The density of crystals of three elements and the selection of a candidate

This section seeks, among 17 crystals of three elements, one whose density is 3.93 g/cm³ within 0.30 g/cm³. Each candidate is calculated in turn with PBE in VASP 6.6.1.

The following table gives the known mean atomic mass of every candidate.

| candidate | structure | mean atomic mass (u) |
|---|---|---|
| Sc3B2N | I4/mmm | 28.4 |
| TaAlO3 | P-1 | 51.2 |
| MnCuO2 | C2/m | 37.6 |
| ScPdSe | P4/nmm | 76.8 |
| TiPdSe4 | P2/m | 78.4 |
| Mg4Ge3N | P-3m1 | 41.1 |
| Al2CuIr | Cmme | 77.4 |
| NaYC | P4/mmm | 41.3 |
| CuAu2Rh5 | P1 | 121.5 |
| CdSi4O | F-43m | 40.1 |
| Nb2PdSe4 | P-4m2 | 86.9 |
| Ba4YW | P4/mmm | 137.0 |
| ZnBe3Se | Pmmn | 34.3 |
| TiSiTe3 | P-6m2 | 91.8 |
| LuY2N3 | P-4m2 | 65.8 |
| Ga2GeO2 | P4_2/mmc | 48.8 |
| PbBiH3 | P6mm | 83.8 |

As earlier results for crystals of three elements show, those with a higher mean atomic mass tend to have a higher density, which serves as a guide in choosing candidates. First, Nb2PdSe4 is calculated, giving a density of 7.51 g/cm³. To bring the value down, the next candidate is Ga2GeO2, whose mean atomic mass is lower at 48.8 u. The result is 5.68 g/cm³. Since the value is too high, a crystal with a lower mean atomic mass is chosen next. This is Sc3B2N, with 28.4 u, and it gives 2.83 g/cm³. From a straight line through the last two points, a mean atomic mass of about 36.3 u should meet the target. The nearest candidate left is MnCuO2, at 37.6 u, giving 5.26 g/cm³. According to a linear estimate from the last two results, the target lies at a mean atomic mass of about 32.6 u. Among those left, ZnBe3Se is nearest (34.3 u) and gives 4.04 g/cm³. Here the tolerance is met, and this crystal is the one that was looked for.